## Screening of crystals that contain tin by maximum zone-centre phonon frequency without LO shift

Among 10 crystals that contain tin, a crystal with a maximum zone-centre phonon frequency without LO shift of 473.03 cm⁻¹, to within 10.00 cm⁻¹, was sought. Candidates were calculated one after another with rVV10, using VASP 6.6.1.

For each candidate, the mean nearest-neighbour distance obtained in earlier calculations is listed in the table that follows.

```
candidate         mean nearest-neighbour distance (Å)
SnO (Pmn2_1)                                     2.17
SnPbO2 (P4mm)                                    2.28
GeSnO2 (P4/nmm)                                  2.19
PtSnSe4 (P-3m1)                                  2.68
PdSn (NiAs type)                                 2.79
ZnGe2SnO5 (P3m1)                                 2.06
TiSn (NiAs type)                                 2.84
BaSnO2 (P4mm)                                    2.38
SnTe (Pnma)                                      3.02
SnO (P4/nmm)                                     2.27
```

Earlier work on crystals that contain tin had shown a general tendency for a larger mean nearest-neighbour distance to accompany a lower maximum zone-centre phonon frequency without LO shift, and the search followed this tendency. For SnO (P4/nmm), the first candidate, the calculated maximum zone-centre phonon frequency without LO shift was 428.39 cm⁻¹. To raise the result, a candidate with a smaller mean nearest-neighbour distance was selected, namely SnO (Pmn2_1) (2.17 Å). It gave 468.57 cm⁻¹. The value agreed with the target of 473.03 cm⁻¹, so this crystal was taken as the one sought.